**Finding the biaxial strain in the (110) plane that gives SrWO4 (I4_1/a) a target band gap**

We want the band gap of SrWO4 (I4_1/a) to come to 4.408 eV, give or take 0.008 eV, and we look for the biaxial strain in the (110) plane that does this. Each run is an AM05 calculation in VASP. The structures used here had already been relaxed with another method, HSE06. We can only run the calculation at the following settings: -3.6, -2.4, -1.2 and 0 %.

We start at 0 % and obtain 4.451 eV. The first run used a setting at one end of the range, and its value came out too high. That leaves only settings on one side, so the next run uses −2.4 %, which gives 4.355 eV. A straight line through the last two runs reaches the target at about −1.1 %. The nearest setting available is −1.2 %, and it gives 4.409 eV. That is within the tolerance, and the search ends here.